This page records a search among 11 crystals of two elements for a minimum direct gap of 4.040 eV (tolerance 0.200 eV). Calculations were done one by one with r2SCAN+rVV10 in VASP. All structures come from an earlier relaxation with r2SCAN.

The candidates, with their known mean atomic mass:

| candidate | structure | mean atomic mass (u) |
|---|---|---|
| HgSe | P3_121 | 139.78 |
| TiO2 | rutile | 26.62 |
| MgO2 | Pa-3 | 18.77 |
| ZnS | zinc blende | 48.72 |
| SiO2 | I4_1/amd | 20.03 |
| MgO | P4_2/mnm | 20.15 |
| SiGe5 | P3m1 | 65.21 |
| SiGe3 | C2/m | 61.49 |
| BaO2 | Pa-3 | 56.44 |
| HfO2 | Pnma | 70.16 |
| BAs | R-3m | 42.87 |

In earlier results for crystals of two elements, the minimum direct gap is mostly smaller when the mean atomic mass is higher. This trend guides the choice.

The search starts at SiO2, whose minimum direct gap is 7.908 eV.

Too high. I moved to HfO2, whose mean atomic mass is higher at 70.16 u, and got 3.924 eV.

That matches the target of 4.040 eV within the tolerance, so this crystal is the one, found after two runs.